A crystal among crystals that contain cadmium with the target minimum direct gap

I went looking among 10 crystals that contain cadmium for one with a minimum direct gap of 2.6 eV (tolerance 0.1 eV), running VASP with G0W0@PBEsol on one candidate after another. Before these calculations I had relaxed the crystal structures with PBEsol. I already had the mean atomic mass for all of them:

| candidate | structure | mean atomic mass (u) |
|---|---|---|
| Zn3CdO4 | P-43m | 47 |
| CdZnS2 | P3m1 | 60 |
| Zn3CdSe3S | R3m | 72 |
| Ca3CdO4 | Cmmm | 37 |
| Zn3CdSe4 | P3m1 | 78 |
| CdCN2 | R-3m | 38 |
| Zn3CdO4 | P3m1 | 47 |
| CdZnS2 | P-4m2 | 60 |
| Zn3CdS4 | P3m1 | 55 |
| Zn2CdTe2Se | P3m1 | 96 |

I chose with one rule in mind: for crystals that contain cadmium, earlier results show the mean atomic mass and the minimum direct gap mostly move in opposite directions, so a higher mean atomic mass points to a smaller minimum direct gap.

The first crystal I calculated was Zn3CdSe4, which gave 1.7 eV. As the last result was too low, the search moved to a lower mean atomic mass and took CdZnS2 (P-4m2) (60 u), giving 2.4 eV. Following a straight line through the last two results, the target lies at a mean atomic mass of about 55 u. The nearest crystal left is Zn3CdS4 (55 u), and its result was 2.6 eV. That makes this the crystal I was after, matching 2.6 eV closely enough.